Matching a prescribed mean nearest-neighbour distance within crystals that contain oxygen

Among 13 crystals that contain oxygen, one with a mean nearest-neighbour distance of 2.2360 Å within 0.0100 Å is sought. Candidates are calculated one after another using PET-OMat-S in UPET.

The mean atomic mass of each candidate is already known and is listed below.

\begin{tabular}{lrr}
\hline
candidate & structure & mean atomic mass (u) \\
\hline
LiLaTi2O6 & I-42m & 33.76 \\
MgCdO2 & R-3m & 42.18 \\
Cr2MoO9 & P-3m1 & 28.66 \\
KV2SbO8 & R-3 & 32.56 \\
SrTiO3 & I4/mcm & 36.70 \\
TaFePb2O6 & P4/mmm & 74.72 \\
Ti3GeO8 & Cmmm & 28.69 \\
ZrNb2Pb3O9 & P4/mmm & 69.51 \\
TiTaO4 & Pnc2 & 48.80 \\
YO & rock salt & 52.45 \\
Li2AlGaO4 & C2/m & 21.82 \\
NiSO4 & Cmcm & 25.79 \\
NbGaPb2O6 & P4/mmm & 67.30 \\
\hline
\end{tabular}

In earlier work on crystals that contain oxygen, crystals with a higher mean atomic mass were mostly found to have a larger mean nearest-neighbour distance. The search uses this tendency to select candidates.

1. The initial calculation, for MgCdO2, yields 2.2195 Å.
2. Since the result is too low, TiTaO4 is chosen next for its higher mean atomic mass (48.80 u). Its calculation yields 1.9769 Å.
3. Contrary to the guide, the result for TiTaO4 lies further from the target. The mean atomic mass alone does not decide the outcome, so the search proceeds. A result below the target calls for a crystal with a higher mean atomic mass. The next candidate, ZrNb2Pb3O9 (69.51 u), gives 2.2296 Å.

This crystal thus meets the target of 2.2360 Å within the tolerance and ends the search after three runs.